Search over pressure for a chosen band gap of MgAlInO4 (R3m)

The task is to find the pressure at which MgAlInO4 (R3m) has a band gap of 2.79 eV, to within 0.02 eV. I use PBEsol in Quantum ESPRESSO for the runs. Only the following settings can be used for a run: 0, 2, 4 and 6 GPa.

My first run is at 6 GPa and gives 2.84 eV. Because the first run, at the end of the range, gave a value that was too high, I could only move in one direction. I chose 4 GPa and obtained 2.76 eV. Neither 4 GPa nor 6 GPa is close enough, although the target of 2.79 eV lies between their results and no setting sits between them. The better of the two is 4 GPa at 2.76 eV. Drawing a straight line between the two results, I estimate about 4.8 GPa.